The question is which strain along [100] under uniaxial stress brings the band gap of Zr2HfGeO8 (P1) to 4.025 eV, within 0.009 eV. Runs with PBE in VASP are used to find it. The available runs cover the settings -1.5, -0.75, 0, +0.75 and +1.5 %. No other setting can be run.

The first run, at 0 %, gives 3.978 eV.

This value is too low. A single run does not show which way to go, so a second run is made at +1.5 %. It gives 3.872 eV.

A straight line through the last two runs reaches the target at about -0.67 %. The nearest available setting is -0.75 %, which gives 4.022 eV.

With this result, the target of 4.025 eV is met within the tolerance. The search is complete.